## Adjusting pressure to set the volume per atom of Al2GaN3 (C222)

The aim is to find the pressure at which the volume per atom of Al2GaN3 (C222) equals 10.623 Å³ to within 0.020 Å³. Calculations were performed with r2SCAN in VASP 6.6.1. The computed settings are restricted to 0, 2.5, 5 and 7.5 GPa.

The initial calculation at 0 GPa yields 10.739 Å³. The result is too high. The side of the next step is fixed by the fact that pressure lowers the volume per atom, and the run at 5 GPa gave 10.495 Å³.

The last two results, connected by a straight line, meet the target at about 2.4 GPa. At 2.5 GPa, the closest available setting, the result is 10.613 Å³. This is within the tolerance, and the search ends after three runs.